Here the biaxial strain in the (0001) plane is varied until the density of MoN (P6_3mc) comes to 9.16 g/cm³, allowing 0.02 g/cm³ either way. Each run is a PET-OMat-S calculation in UPET. Of all the settings one might want, only -2, -1, 0, +1 and +2 % can actually be computed.

A first run at 0 % comes out at 9.03 g/cm³. The value so far is too low. Since stretching a crystal usually lowers its density, the next setting to try is -1 %, which gives 9.15 g/cm³. That falls within the tolerance around the target, which ends the search.